We want the biaxial strain in the (001) plane at which the isotopically pure lattice thermal conductivity at 300 K of ZnSe (zinc blende) reaches 21.75 W/(m K), within 0.20 W/(m K). PET-MAD-S 1.6 calculations in UPET 0.3.1 answer this. The runs exist for 0, +0.8, +1.6 and +2.4 %, and for no other settings.

We begin with +1.6 %. This gives 20.88 W/(m K). The result lies too low. A single run cannot show the trend. We test 0 % and get 23.32 W/(m K). A straight line through the last two runs reaches the target at about +1.03 %. The nearest available setting is +0.8 %. It gives 21.88 W/(m K). We are within the tolerance now, and the search stops after three runs.